Setting the density of Al2GaInSbAs3 (Pm) by varying the pressure

The density of Al2GaInSbAs3 (Pm) depends on the pressure. Runs with PET-OMAD-S in UPET are used to find where it comes to 4.83 g/cm³, within 0.01 g/cm³. Runs can only be done at 0, 1, 2 and 3 GPa. Nothing in between is available.

At 0 GPa, the first calculation yields 4.75 g/cm³. We know that pressure raises the density. With the value so far too low, the next setting to try is 2 GPa. It gives 4.91 g/cm³. A straight line through the last two runs reaches the target at about 1.0 GPa. The nearest available setting is 1 GPa, which gives 4.83 g/cm³. This lies within the tolerance, and the search ends.